This exercise finds the share of S replaced by Br giving As2S3 (P2_1/c) a maximum gap near the Fermi level of 1.04 eV, within 0.02 eV. All runs are LDA calculations in GPAW. Before the calculations, each structure was relaxed using r2SCAN+D3(BJ). The calculations can be set up for the following settings and no others: 0, 2.78, 4.17 and 8.33 %.

The first run, at 8.33 %, gives 0.70 eV. The first result, taken at an end of the range, was too low. This leaves only one direction open. Running with 2.78 % gives 1.08 eV. Since the runs at 2.78 % and 8.33 % bracket the target, we try 4.17 % in between and get 1.04 eV. The deviation from the target of 1.04 eV is within the tolerance, so no further runs are needed.